Which of 16 point defects in crystals that contain oxygen has a change in volume per atom of 5.655 %, within 0.200 %? I calculate the change in volume per atom with MACE-MPA-0 in MACE 0.3.16, one candidate at a time. I list below the distance to the site's neighbours of each candidate, as known from earlier calculations.

| candidate | crystal structure | defect | mean distance to neighbours (Å) |
|---|---|---|---|
| ZrO2 | Pca2_1 | Hf-doped, cell of 24 atoms | 2.16 |
| Mg2ZnCdO4 | R3m | Ga-doped, cell of 32 atoms | 2.07 |
| Ti4Bi2O11 | C2/m | Sb-doped, cell of 34 atoms | 2.34 |
| LiTaO3 | R3c | Ti-doped, cell of 40 atoms | 2.01 |
| Cu7AgO4 | P2/m | Cl-doped, cell of 24 atoms | 2.50 |
| BaPbO3 | I4/mcm | 8.33% F | 2.34 |
| ZnCoPt2O4 | P2/m | N-doped, cell of 32 atoms | 1.99 |
| LaNbO4 | I4_1/a | Ta-doped, cell of 48 atoms | 1.89 |
| CrBO3 | R-3c | Fe-doped, cell of 40 atoms | 2.05 |
| CaZn3O4 | Amm2 | 25% N | 2.07 |
| GaInO3 | R-3 | Sn-doped, cell of 40 atoms | 2.10 |
| BaRu2O6 | P-31m | 16.7% Cl | 2.52 |
| ScAl2InO6 | R3 | Zn-doped, cell of 40 atoms | 2.12 |
| TiSi3O8 | P2/m | 12.5% N | 1.82 |
| ZnO | zinc blende | Co-doped, cell of 32 atoms | 2.00 |
| WO3 | P6/mmm | Sc-doped, cell of 24 atoms | 2.07 |

I chose candidates with this in mind: among point defects in crystals that contain oxygen, earlier results show that the change in volume per atom is mostly larger where the distance to the site's neighbours is larger.

Hf-doped ZrO2 comes first, and its change in volume per atom is −0.560 %. The result is too low. I move to a larger distance to the site's neighbours and try BaRu2O6 with 16.7% Cl (2.52 Å), which gives 5.737 %. With this result, the search is complete. This is the crystal I was after.